At which pressure does the change in volume per atom of SiO2 (P6_322) come to -9.6 %, within 0.5 %? Calculations with PBE in VASP give the answer. Keep in mind that runs exist for 2, 4, 6 and 8 GPa only.

We start at 6 GPa, which gives -12.6 %.

This value is too low. With only one run we cannot tell in which direction to move, so we try 4 GPa next and get -9.5 %. That is close enough to the target of -9.6 %, and the search ends after two runs.